# Which strain along [110] under uniaxial stress gives BaO2 (I4/mmm) the wanted uniaxial stress

Question: which strain along [110] under uniaxial stress brings the uniaxial stress of BaO2 (I4/mmm) to 0.91 GPa, within 0.20 GPa? Method: PBEsol in VASP. Only -1.5, -0.75, +0.75 and +1.5 % can be used as settings.

Starting at +1.5 % gives a value of 1.86 GPa. The last result was too high. The choice of the next setting follows from the fact that more stretching needs more tensile stress. That setting is +0.75 %. It yields 0.98 GPa. That is within the allowed distance from 0.91 GPa. The search is complete.